Tuning the mean nearest-neighbour distance of La2Ni3 (Cmce) through the strain along [001] under uniaxial stress

The task was to set the strain along [001] under uniaxial stress so that La2Ni3 (Cmce) had a mean nearest-neighbour distance of 2.653 Å, within 0.001 Å. Calculations with r2SCAN in VASP 6.6.1 answered it. We could run the calculations at -1, 0, +1 and +2 % and at no other settings.

A first run at +2 % came out at 2.648 Å. The first run sat at the edge of the available settings, and its value came out too low. That left one side to search. 0 % came next and gave 2.658 Å. From the last two runs, a straight line gave about +1.0 %. We took +1 %, the closest available. It gave 2.653 Å. This was within the tolerance. The search stopped.